The aim was to find the biaxial strain in its plane at which the film height of NbBiSe2S2 (single layer) reached 3.202 Å, within 0.004 Å. This was answered with PBE calculations in CP2K. The set of settings was fixed in advance at 0, +1.5, +3 and +4.5 %, so runs could be made at these values only.

At +3 %, the first run gave 3.140 Å. The result fell short of the target, but a single run gave no direction. A second run at 0 % gave 3.202 Å. This was within the tolerance, and the search ended after two runs.